Below, 12 films with (100) faces that contain oxygen are examined one at a time until one has an ionisation energy within 0.20 eV of 6.55 eV. Each ionisation energy is calculated with r2SCAN in VASP.

The table below lists the mean nearest-neighbour distance of each candidate, taken from earlier calculations.

```
candidate,crystal structure,film,mean nearest-neighbour distance (Å)
Ca4Bi2O(100),I4/mmm,4.7 Å,2.6643
ZrTiO4(100),Pmma,3.9 Å,1.9007
ScTaO4(100),I-4m2,5.9 Å,1.9348
CO2(100),P4_12_12,6.0 Å,1.2836
TiGeO4(100),P-42_1m,6.8 Å,1.8459
ZrO2(100),P4_2/nmc,3.6 Å,1.9918
LaZnSbO(100),P4/nmm,6.3 Å,2.4592
RbO(100),Immm,6.2 Å,2.1517
Mg5ZnO6(100),C2/m,19.0 Å,2.0939
ZrSiGe2O8(100),Cmmm,9.3 Å,1.8298
BiPO4(100),Cmcm,10.5 Å,1.6731
HfO2(100),rutile,12.0 Å,2.0161
```

Earlier results for films with (100) faces that contain oxygen show that those with a larger mean nearest-neighbour distance mostly have a lower ionisation energy. This guides the choice of the next candidate.

The search begins with TiGeO4(100), and the result is 8.36 eV. Since the result exceeds the target, the next choice is RbO(100), whose mean nearest-neighbour distance of 2.1517 Å is larger. It yields 2.12 eV. Drawing a straight line through the last two results, we expect the target near a mean nearest-neighbour distance of 1.9346 Å. ScTaO4(100), with 1.9348 Å, is the nearest remaining candidate and gives 6.52 eV. This crystal is the one the search was for. It took three runs to find it.